## Which of the crystals of four elements reaches a target minimum direct gap

Calculations with PBEsol, run in VASP, are made one candidate at a time to find which of 10 crystals of four elements reaches a minimum direct gap of 1.03 eV, within 0.10 eV. The candidates and their known values of the mean atomic mass are given below.

\begin{tabular}{lrr}
\hline
candidate & structure & mean atomic mass (u) \\
\hline
Cd3SnTeSe3 & P3m1 & 103 \\
CaMgAsBr & Pmm2 & 55 \\
NbZn2BiN4 & Pm & 61 \\
Cs2LiLaCl6 & Fm-3m & 62 \\
ZnAl4As4S & R3m & 51 \\
ScNbGe2O8 & I-4 & 34 \\
ScAl2BiO6 & P2\_1/c & 40 \\
TaSi2BiO8 & I-4m2 & 48 \\
K2Cu2TeSe & P4mm & 69 \\
MgZn3Te2Se2 & Pm & 79 \\
\hline
\end{tabular}

Within crystals of four elements, those with a higher mean atomic mass have mostly shown a smaller minimum direct gap in earlier results, and this guides the search.

1. The search begins with Cd3SnTeSe3. Its minimum direct gap is 0.60 eV.
2. Since the value is too low, we turn to MgZn3Te2Se2, with a lower mean atomic mass of 79 u. The result is 1.00 eV.

This crystal meets the target within the tolerance, which ends the search after two runs.